**Finding the right shear strain between [110] and [001] for a chosen mean nearest-neighbour distance in HfMn4Al8 (I4/mmm)**

At which shear strain between [110] and [001] does the mean nearest-neighbour distance of HfMn4Al8 (I4/mmm) reach 2.5444 Å, within 0.0006 Å? Calculations with PBE in VASP can answer this. Runs were possible at a fixed set of settings only. These were 0, +0.75, +1.5 and +2.25 %.

At 0 %, the calculation gives 2.5516 Å. The search began at an extreme setting. The result came out too high. Only settings on one side can bring it down, so +0.75 % is next. The new value is 2.5478 Å. Fitting a straight line to the last two runs gives about +1.42 %. So the next run is at +1.5 %. It gives 2.5440 Å. That is within the tolerance, and the search ends.